This section determines the share of Br replaced by Cl at which CsPbBr3 (cubic perovskite) attains a density of 4.58 g/cm³, within 0.03 g/cm³, using MACE-MPA-0+D3(BJ) calculations carried out in MACE. Calculations are available at 0, 16.7, 50, 83.3 and 100 % and at no other settings.

Starting at 50 % gives a value of 4.34 g/cm³. This is too low. Since a single run does not show in which direction to move, a second run is made at 83.3 %. It gives 4.14 g/cm³. Drawing a straight line through the two latest points, one expects the target at roughly 10 %. At 16.7 %, the nearest setting available, the calculation gives 4.51 g/cm³. According to a straight line through the two most recent results, the target lies at about 4 %. Since the nearest setting available is 0 %, the next run is made there and gives 4.59 g/cm³. Here the result agrees with the target of 4.58 g/cm³ to within the tolerance, and the search closes after four runs.